Finding the biaxial strain in the (001) plane that gives MnGa4 (Im-3m) a target density

At what biaxial strain in the (001) plane does the density of MnGa4 (Im-3m) come to 6.191 g/cm³, within 0.010 g/cm³? To find out, we ran PET-OMat-S calculations in UPET at several settings. Because runs can only be done at -1.2, 0, +1.2 and +2.4 %, the question has to be settled at one of these settings.

The search begins at 0 %, where the value is 6.277 g/cm³.

Our current value is too high. Physics points the way here: stretching a crystal usually lowers its density. Following that, we moved to +2.4 % and obtained 6.096 g/cm³.

A straight line through the last two runs reaches the target at about +1.1 %. The nearest available setting is +1.2 %, and it gives 6.190 g/cm³.

This meets the tolerance, and the search is finished.